This search fixes the strain along [111] under uniaxial stress for which Si (diamond) reaches a maximum zone-centre phonon frequency without LO shift of 632 cm⁻¹, give or take 1 cm⁻¹. Calculations: modified Tersoff, LAMMPS 22 Jul 2025. The setup allows runs at -2, -1, 0, +1 and +2 % and at no other settings.

At 0 % the calculation returns 620 cm⁻¹. The result lies below the target. To find out which way to go, we run at -1 % and get 627 cm⁻¹. A straight line through the last two runs reaches the target at about -1.7 %. The nearest available setting is -2 %, and it gives 631 cm⁻¹. That is within the tolerance. The search takes three runs in total.

Here are the runs from this entry, in the order they ran.

| strain (%) | max. phonon at Γ, no LO shift (cm⁻¹) |
|---|---|
| 0 | 620 |
| -1 | 627 |
| -2 | 631 |